### Biaxial strain in the (010) plane and the band gap of MgSiO3 (P2_1/c)

We seek the biaxial strain in the (010) plane at which MgSiO3 (P2_1/c) has a band gap of 5.50 eV, within 0.01 eV. The answer comes from r2SCAN calculations in VASP. We can compute results at -1.6, -0.8, 0, +0.8 and +1.6 %, and at no other setting.

First, a run at 0 %. It gives 5.63 eV.

This value is too high. With only one run, the direction is open. A second run at +1.6 % gives 5.50 eV.

This is within the tolerance, and the search ends.